### Search over biaxial strain in the (0001) plane for a target mean nearest-neighbour distance in CdPbSeS (R3m)

Sought here is the biaxial strain in the (0001) plane at which CdPbSeS (R3m) attains a mean nearest-neighbour distance of 2.8518 Å, within 0.0020 Å, as calculated with vdW-DF-C09 in SIESTA 5.4.2. For this search, the permitted settings are -1.5, 0, +1.5 and +3 % and no others.

With the first setting, -1.5 %, the value is 2.8049 Å. It is known that stretching a crystal usually moves its atoms apart. As the current value is too low, the next setting is 0 %, and it gives 2.8209 Å. According to a straight line through the last two runs, about +2.9 % should meet the target. The run at +3 %, the closest setting, gives 2.8526 Å. Since the result falls within the tolerance of the target, the search ends.